### Volume per atom across crystals that contain samarium: looking for a match

Target: a volume per atom of 13.5 Å³, within 0.6 Å³, among 12 crystals that contain samarium. Calculations are PBEsol in the unnamed plane-wave code, one candidate per run. I list the known mean atomic mass of every candidate here:

| candidate | structure | mean atomic mass (u) |
|---|---|---|
| Ba2SmCu3O7 | Pmmm | 55.97 |
| NdSmZn2 | Heusler | 106.34 |
| SmYO2F2 | R3m | 51.54 |
| PrSmO3 | P3m1 | 67.85 |
| SmMn2Si2 | I4/mmm | 63.28 |
| NdSm | NiAs type | 147.30 |
| Li2NdSm | Heusler | 77.12 |
| SmGa3Pt | I-4m2 | 110.92 |
| SmCdPd | P-62m | 123.06 |
| Sm2NbVO8 | I-4 | 47.71 |
| NdSmMg2 | Heusler | 85.80 |
| Sm2AgAuSb4 | P-4m2 | 136.58 |

From what I have seen before for crystals that contain samarium, the mean atomic mass and the volume per atom tend to rise together. I pick candidates on that basis. First run: Sm2AgAuSb4, with a volume per atom of 24.2 Å³. Above target. Next candidate: NdSmMg2, mean atomic mass 85.80 u, which is lower. It gives 29.3 Å³. Against the rule of thumb, NdSmMg2 took the result further from the target, which shows the mean atomic mass is not all that matters. To bring the value down I chose Sm2NbVO8, whose mean atomic mass of 47.71 u is lower. Its result is 12.5 Å³. The last two results point, along a straight line, to a mean atomic mass near 49.98 u. I ran SmYO2F2, whose mean atomic mass is 51.54 u, and got 13.4 Å³. This is within tolerance, so the search ends here after four runs.